The search covers 10 crystals that contain nitrogen, with the goal of a formation energy of -0.8798 eV/atom to within 0.0300 eV/atom. Candidates are calculated one by one with r2SCAN+D3(BJ) as implemented in the unnamed code.

Earlier calculations give the volume per atom of each candidate, as listed in the following table.

| candidate | volume per atom (Å³) |
|---|---|
| TaMoN2 (P-6m2) | 10.35 |
| VMoN2 (P-6m2) | 9.21 |
| Te2H3C4NO (P-1) | 14.53 |
| W2N3 (P6_3/mmc) | 11.12 |
| Al3BSb2N2 (Pm) | 16.54 |
| H3Se2C4NO (P-1) | 13.06 |
| HfV3N4 (Pm-3m) | 9.41 |
| WMoN2 (P-6m2) | 10.06 |
| NbMoN2 (P-6m2) | 10.36 |
| Ga3BSb2N2 (Pm) | 16.81 |

Earlier results for crystals that contain nitrogen indicate that the volume per atom and the formation energy mostly rise together. Candidates with a larger volume per atom are therefore expected to have a higher formation energy. Starting with VMoN2, the search obtains a formation energy of -0.9598 eV/atom. This is too low, so the next candidate should have a larger volume per atom: HfV3N4, with 9.41 Å³. It gives -1.3225 eV/atom. The calculation for HfV3N4 does not follow the expected trend and takes the result further from the target. This indicates that more than the volume per atom is involved, and the search carries on. Because the last result is too low, the search moves to a crystal with a larger volume per atom, namely H3Se2C4NO (13.06 Å³). The result is -0.0978 eV/atom. A straight line fitted to the previous two results reaches the target at a volume per atom of about 10.73 Å³. Of those not yet calculated, NbMoN2 (10.36 Å³) comes nearest and yields -0.8986 eV/atom. Since this result is within the tolerance of the target value, the search among the candidates is complete.